Question: at which biaxial strain in the (0001) plane does SnSeS (P3m1) reach a density of 5.227 g/cm³, to within 0.006 g/cm³? The answer comes from PBE+D3(BJ) calculations run in GPAW 26.7.0. We only have calculations at 0, +1, +2 and +3 %, so those are the settings to choose from.

The first run, at 0 %, gives 5.315 g/cm³. The value so far is too high. Since stretching a crystal usually lowers its density, the next setting to try is +1 %, which gives 5.266 g/cm³. The last two points, joined by a straight line, hit the target at about +1.8 %. At +2 %, the nearest setting on offer, the result is 5.223 g/cm³. This is close enough to the target of 5.227 g/cm³, and the search ends after three runs.